Goal: find the biaxial strain in the (11-20) plane at which the minimum direct gap of CaMgO2 (R-3m) reaches 4.43 eV, within 0.02 eV. Calculated with PBEsol in VASP 6.6.1. The available settings are -2, -1, 0, +1 and +2 %. Nothing in between can be run.

At +1 % the value is 4.24 eV. Under the target. A second setting is needed, 0 %. Result is 4.33 eV.

From a straight line through the last two results: about -1.1 %. Nearest setting, -1 %, gives 4.42 eV. Close enough to 4.43 eV. Search done after three runs.